### Pressure required for a target shear modulus in AlRu (CsCl type)

To find at which pressure the shear modulus of AlRu (CsCl type) comes to 126.4 GPa, within 1.0 GPa, we ran calculations with PBEsol in Quantum ESPRESSO. Only the settings 0, 3, 6 and 12 GPa can be used for the calculations.

At 0 GPa, the first calculation gives 116.9 GPa.

The starting setting sat at the edge of what is available, and the value it produced is too low. That leaves only settings on one side. Running 6 GPa next gives 126.6 GPa. The value falls within the tolerance of the target, which completes the search in two runs.